Using r2SCAN in VASP, we calculate the longitudinal speed of sound of 9 crystals of three elements one by one until one comes within 0.200 km/s of 3.366 km/s. We start from the mean nearest-neighbour distance of the candidates, which earlier calculations have already provided.

| candidate | structure | mean nearest-neighbour distance (Å) |
|---|---|---|
| Mg3CuO4 | Pm-3m | 2.0962 |
| GaAgTe2 | P-4m2 | 2.6904 |
| SiCO4 | F-43m | 1.4019 |
| GaAlAs2 | P-4m2 | 2.4554 |
| GaAlAs2 | R3m | 2.4552 |
| Cd2SeS | P-4m2 | 2.5839 |
| BeSO4 | I-4 | 1.4924 |
| HfNbC2 | P4/mmm | 2.2783 |
| Sc3AlC | Pm-3m | 2.4415 |

In earlier results for crystals of three elements, the crystals with a lower longitudinal speed of sound were mostly the ones with a larger mean nearest-neighbour distance, so we use the mean nearest-neighbour distance to guide the search. The first candidate is SiCO4, and its longitudinal speed of sound comes out as 11.650 km/s. The result is above the target, so we move to a larger mean nearest-neighbour distance and try Cd2SeS, at 2.5839 Å. It gives 3.890 km/s. A straight line through the last two results puts the target at a mean nearest-neighbour distance of about 2.6637 Å. Of the candidates left, GaAgTe2 comes nearest (2.6904 Å), and it gives 3.436 km/s. This is close enough to the target of 3.366 km/s, so the search ends with this crystal after three runs.